Here is how I searched 8 crystals of space group P3m1 for a minimum direct gap of 3.93 eV, to within 0.05 eV. Each candidate was calculated separately with r2SCAN in GPAW 26.7.0. Here is the volume per atom for each candidate, taken from earlier calculations:

```
candidate   volume per atom (Å³)
GaBP2                      16.00
Cd3TeS2                    28.29
GaAl3N4                    10.77
CaGaSiH                    17.23
BeHg2Te3                   31.04
MgZnPI                     28.58
ZnPb2Te2Se                 31.30
ZnCd2HgSe4                 27.42
```

From what we already know about crystals of space group P3m1, a smaller minimum direct gap usually comes with a larger volume per atom. That guided the next pick.

1. First up was Cd3TeS2, at 0.34 eV.
2. That was too low. I tried GaAl3N4 next, with a volume per atom of 10.77 Å³, which is smaller, and found 3.93 eV.

So this one fits, and I did not need to look further.